**Searching among crystals of four elements for a wanted volume per atom**

I tried to identify which of 9 crystals of four elements has a volume per atom matching 18.222 Å³ within 0.700 Å³. For this I ran PET-MAD-S 1.6 calculations in UPET, one candidate at a time. The table below lists the mean atomic mass of each candidate, which was already known.

\begin{tabular}{lrr}
\hline
candidate & structure & mean atomic mass (u) \\
\hline
Mg4Si3GeN8 & P1 & 23 \\
TaWSi2Ge2 & P4mm & 94 \\
Rb2AgSbI6 & P4/mmm & 116 \\
Ta2NbVO10 & Amm2 & 48 \\
LaYCF & R-3m & 65 \\
MgGe2SnSb4 & Cm & 97 \\
NaLaTeSe & R3m & 92 \\
Ga6SbPS4 & C2/m & 58 \\
Rb4AuIrC4 & P-3m1 & 78 \\
\hline
\end{tabular}

Earlier results for crystals of four elements show that those with a higher mean atomic mass mostly have a larger volume per atom. I used this to guide my choice. For Ta2NbVO10, the first candidate, I got a volume per atom of 16.288 Å³. The value was too low. I therefore picked Ga6SbPS4, with a higher mean atomic mass of 58 u, and got 18.703 Å³. So this is the crystal I was searching for, and I stopped at this point.